## Setting the strain along [010] under uniaxial stress to obtain a given volume per atom for GaInO3 (Cm)

To find where the volume per atom of GaInO3 (Cm) equals 12.76 Å³ within 0.01 Å³, we vary the strain along [010] under uniaxial stress and calculate each setting with PBE in VASP. We compute this quantity only at -1, 0, +1 and +2 %.

The first run, at +2 %, gives 12.82 Å³.

The value so far is too high. Since stretching a crystal usually gives it more volume, the next run uses +1 %, which gives 12.77 Å³. This run satisfies the tolerance and completes the search.